Target: a mean nearest-neighbour distance of 2.633 Å within 0.030 Å, among 12 crystals of space group I4/mmm. Each candidate is calculated in turn with PET-MAD-S 1.6 in UPET 0.3.1. The table gives the mean atomic mass, already known, for every candidate.

| candidate | mean atomic mass (u) |
|---|---|
| LuCu2Si2 | 72 |
| NaZn2Ga2 | 59 |
| Li2AgF3 | 30 |
| SnPb4S5 | 111 |
| Cu5Ag3 | 80 |
| Ca2HgSn | 100 |
| In2AgAu11Sn2 | 171 |
| Nb2VCN2 | 46 |
| SrRu2As2 | 88 |
| AgAu2 | 167 |
| NiCu2 | 62 |
| Hg5Te4S | 155 |

Among crystals of space group I4/mmm, those with a higher mean atomic mass have mostly had a larger mean nearest-neighbour distance in earlier results, and the choice of candidates follows this.

First candidate: Nb2VCN2, giving 2.101 Å. Since the value is too low, the search moves to a higher mean atomic mass: SnPb4S5 (111 u), giving 2.949 Å. A straight line through the last two points calls for a mean atomic mass of about 87 u. SrRu2As2, whose mean atomic mass is 88 u, comes nearest and gives 2.604 Å. With the result inside the tolerance of the target, this crystal is the one sought. The search took three runs.